### The strain along [001] under uniaxial stress at which YNi2Si2 (I4/mmm) reaches the uniaxial stress I was after

At which strain along [001] under uniaxial stress does the uniaxial stress of YNi2Si2 (I4/mmm) come to 2.57 GPa, within 0.30 GPa? I tried to answer this with PET-OMat-S calculations in UPET. The settings available to me were limited to -2, -1, +1 and +2 %.

The first calculation, at -1 %, comes out at -1.65 GPa.

So far the value was too low. It is well established that more stretching needs more tensile stress, so the next setting to try was +2 %, and it gave 2.75 GPa.

That is close enough to the target of 2.57 GPa, so the search ends after two runs.

An interpolation between the runs suggests that exactly 2.57 GPa is reached near +1.88 %.